We look for the strain along [110] under uniaxial stress at which GaCuS2 (I-42d) has a volume per atom of 18.81 Å³, within 0.02 Å³. The runs use HSE06 in the unnamed plane-wave code. The search is limited to -3, -2, -1 and 0 %. Runs at other settings are not possible.

First run: 0 %, giving 18.95 Å³.

Because stretching a crystal usually gives it more volume, a result that is too high calls for a move toward -2 %. That run gives 18.78 Å³.

The results at -2 % and 0 % bracket the target. The run at -1 %, in between, gives 18.87 Å³.

Between -2 % and -1 % there is no further setting to try. Their results enclose the target of 18.81 Å³, yet neither meets the tolerance. The best is -2 %, at 18.78 Å³. A linear estimate puts the target at about -1.7 %.